The aim is to find the share of Zn replaced by Mg at which the density of ZnSiN2 (P3m1) equals 3.6 g/cm³ to within 0.1 g/cm³. Calculations were performed with PBE in Quantum ESPRESSO 7.5. Within this data set, the setting takes the values 0, 33.3, 66.7 and 100 % only.

The first run, at 33.3 %, gives 4.1 g/cm³.

Too high. With only one run, the direction is unknown, so 66.7 % was tried next. The result is 3.6 g/cm³.

The deviation from the target of 3.6 g/cm³ is within the tolerance, and the search ends after two runs.